### The biaxial strain in the (0001) plane at which SiC (wurtzite) reaches the wanted minimum direct gap

You wanted to know what biaxial strain in the (0001) plane brings the minimum direct gap of SiC (wurtzite) to 3.535 eV, give or take 0.040 eV. I ran PBEsol calculations in VASP 6.6.1 to find out. Bear in mind that the only settings available for runs are -1.5, 0, +1.5 and +3 %.

Starting at 0 %, I obtained 3.848 eV. Since the result is above the target and one run says nothing about the direction, I ran a second calculation at +3 %, which came to 3.453 eV. Since the target falls between what 0 % and +3 % gave, I did a run at +1.5 %, which lies between the two, and got 3.652 eV. None of the available settings gets within the tolerance. The target of 3.535 eV sits between the results for +1.5 % and +3 %, adjacent settings, and the better of them is +3 % with 3.453 eV. A linear interpolation suggests the target would be reached at about +2.4 %.